RPBE calculations in GPAW locate the biaxial strain in the (0001) plane that gives TiSiC2 (P3m1) a strain normal to the plane of 1.64 %, within 0.20 %. We can run calculations only at -2.4, -1.2, +1.2 and +2.4 %.

At -2.4 %, the first run yields 2.36 %. The current result is too high, and a crystal that is stretched in a plane usually gets thinner across it. The search therefore tries +1.2 % next and obtains -1.31 %.

A straight line through the last two runs reaches the target at about -1.7 %. The nearest available setting is -1.2 %, which gives 1.23 %. This search ends without a qualifying setting. The neighbouring settings -2.4 % and -1.2 % bracket the target of 1.64 %, and neither falls within the tolerance. The closest result belongs to -1.2 %, at 1.23 %. Linear interpolation between the two results gives about -1.6 % for the target.